Setting the biaxial strain in the (0001) plane to get the target density for Co3RuSi4 (R3)

I wanted to find the biaxial strain in the (0001) plane at which Co3RuSi4 (R3) has a density of 7.265 g/cm³ (tolerance 0.020 g/cm³), so I ran the unnamed code with PBEsol at several settings. I can't choose the setting freely. The runs can be done at -2, -1, 0, +1 and +2 % and at no other values.

Starting at 0 %, I got a value of 7.212 g/cm³. The value so far was too low. Since stretching a crystal usually lowers its density, I knew which side to go to, and the next run at −1 % gave 7.298 g/cm³. I could not find a setting within the tolerance. The target, 7.265 g/cm³, lies between what I got for −1 % and for 0 %, which are next to each other in the list. −1 % is closer, with 7.298 g/cm³, and linear interpolation suggests the target would be reached near −0.6 %.